Tuning the lattice parameter b of Si3Sn5 (Cm) by share of Sn replaced by C

At which share of Sn replaced by C does the lattice parameter b of Si3Sn5 (Cm) come to 4.19 Å, to within 0.01 Å? Calculations with LDA in CP2K are used to find out. Permitted settings for the runs: 0, 5, 10 and 20 %.

Run 1 at 20 % gives 4.00 Å. Starting from an end setting gave a result that is too low. The search therefore proceeds in the one direction left open, to 10 %, where the result is 4.14 Å. A straight line through the last two points meets the target at about 6.4 %, so the next run is at 5 %, the nearest available setting. It gives 4.19 Å. This meets the target of 4.19 Å within the tolerance, and the search stops here.

The table below gives the complete sequence of runs.

| share replaced (%) | b (Å) |
|---|---|
| 20 | 4.00 |
| 10 | 4.14 |
| 5 | 4.19 |